Calculations with Tersoff, performed in LAMMPS, are used to find the strain along [111] under uniaxial stress at which Si7Ge (P-43m) has a volume per atom of 20.210 Å³, allowing a deviation of 0.020 Å³. Calculations are available only at the settings -2, -1, 0, +1 and +2 %.

At 0 %, the first calculation yields 20.334 Å³.

At this stage the value was too high. It is known that stretching a crystal usually gives it more volume. The search therefore turned to -1 %, and the result was 20.216 Å³.

This meets the target of 20.210 Å³ within the tolerance, and the search concludes after two runs.